**Exercise: screening crystals of two elements for a target maximum zone-centre phonon frequency without LO shift**

Problem: which of 11 crystals of two elements has a maximum zone-centre phonon frequency without LO shift of 415.9 cm⁻¹, within 10.0 cm⁻¹? We calculate the maximum zone-centre phonon frequency without LO shift one candidate at a time, with rSCAN in GPAW. Before starting, we collect the mean nearest-neighbour distance of each candidate. These results come from earlier calculations and appear in the table below.

```
candidate             mean nearest-neighbour distance (Å)
SrTe (rock salt)                                    3.350
AlSb (zinc blende)                                  2.671
AlAs (wurtzite)                                     2.457
SiGe (wurtzite)                                     2.400
TaC (rock salt)                                     2.229
SrS (rock salt)                                     3.018
GaAs (wurtzite)                                     2.457
CdS (zinc blende)                                   2.539
ZnCu (CsCl type)                                    2.530
AlAs (rock salt)                                    2.629
Li2Se (antifluorite)                                2.597
```

We can use a trend found in earlier results for crystals of two elements. In these crystals, the maximum zone-centre phonon frequency without LO shift is mostly lower where the mean nearest-neighbour distance is larger. That guides our choice.

First we take GaAs. Its maximum zone-centre phonon frequency without LO shift is 272.3 cm⁻¹. This is too low. So we choose a crystal with a smaller mean nearest-neighbour distance: TaC, with 2.229 Å. It gives 547.2 cm⁻¹. From the last two points, a straight line predicts a mean nearest-neighbour distance of roughly 2.338 Å. The nearest remaining crystal is SiGe, with 2.400 Å. It yields 415.9 cm⁻¹. The result agrees with the target 415.9 cm⁻¹ within the tolerance. The search ends with this crystal after three runs.